Biaxial strain in the (100) plane as a route to a target strain normal to the plane in TaNbNi6 (Pmm2)

The biaxial strain in the (100) plane is varied until the strain normal to the plane of TaNbNi6 (Pmm2) comes to 0.870 %, within 0.200 %. The runs use SevenNet-l3i5 in SevenNet. The search is limited to the settings -1.5, -0.75, +0.75 and +1.5 %, since runs are possible there and nowhere else.

At +1.5 %, the first value is -1.601 %.

The current result is too low, and a crystal that is stretched in a plane usually gets thinner across it. The search therefore continues with -0.75 %, which gives 0.813 %. That lies within the tolerance around the target of 0.870 %. The search stops here.